Among 10 crystals that contain iodine, one is wanted with a formation energy of -0.250 eV/atom, give or take 0.050 eV/atom. The formation energy comes from LDA calculations in GPAW 26.7.0, run for one candidate at a time.

From earlier calculations, the candidates have the following values of mean nearest-neighbour distance.

```
candidate          mean nearest-neighbour distance (Å)
CuI (wurtzite)                                   2.548
Sr2PI (R-3m)                                     3.080
TaAsI (P-6m2)                                    2.686
MoAsI (P-6m2)                                    2.643
Be2AsI (P3m1)                                    2.239
Cs2Ge2I3Br3 (Cm)                                 2.912
Ag2ICl (R-3m)                                    2.783
CsPbI2Br (P4/mmm)                                3.230
CsPbIBr2 (P4/mmm)                                3.168
HfPI (P3m1)                                      2.648
```

In earlier results for crystals that contain iodine, the ones with a larger mean nearest-neighbour distance mostly had a lower formation energy. This serves as a guide for the search.

The search starts with MoAsI, which gives 0.007 eV/atom. To bring the value down, a crystal with a larger mean nearest-neighbour distance is needed. Ag2ICl, with a mean nearest-neighbour distance of 2.783 Å, gives -0.421 eV/atom. The last two results, joined by a straight line, suggest a mean nearest-neighbour distance of about 2.727 Å. Next is therefore TaAsI, at 2.686 Å, the nearest remaining candidate, giving -0.213 eV/atom. This crystal is within the tolerance, and the search is complete.